At which biaxial strain in the (001) plane does CsSrBr3 (Pnma) reach a mean nearest-neighbour distance of 3.205 Å, within 0.001 Å? We answer that by running SevenNet-0 calculations in SevenNet. We can only run it at 0, +1, +2 and +3 %, so those are the settings to pick from.

The first run, at +3 %, gives 3.213 Å.

So far the result is too high. The physics helps here: stretching a crystal usually moves its atoms apart. Following that, we pick +1 %, which comes out at 3.197 Å.

From a straight line through the last two runs, the target should be around +2.0 %. We run at +2 %, the nearest available setting, and get 3.205 Å.

That lands inside the tolerance around the target of 3.205 Å, so we stop.

For reference, this is the full list of runs, kept in the order we ran them.

| strain (%) | mean nearest-neighbour distance (Å) |
|---|---|
| 3 | 3.213 |
| 1 | 3.197 |
| 2 | 3.205 |